The task here is to find the pressure at which In2SbP (R3m) has a mean nearest-neighbour distance of 2.595 Å, allowing 0.003 Å either way. The calculations use PET-OMat-S in UPET 0.3.1. I can only run the calculation at the following settings: 0, 1, 2, 3 and 4 GPa.

My first run is at 0 GPa. The result is 2.659 Å. My result is too high at this point. Since pressure usually brings the atoms closer together, the next setting should be 1 GPa. It gives 2.642 Å.

A straight line through the last two runs reaches the target at about 3.8 GPa. The nearest setting available is 4 GPa, which gives 2.597 Å. This result lies within the tolerance of the target value, so no further run is needed.

Here, in the order in which I made them, are all the runs discussed so far.

| pressure (GPa) | mean nearest-neighbour distance (Å) |
|---|---|
| 0 | 2.659 |
| 1 | 2.642 |
| 4 | 2.597 |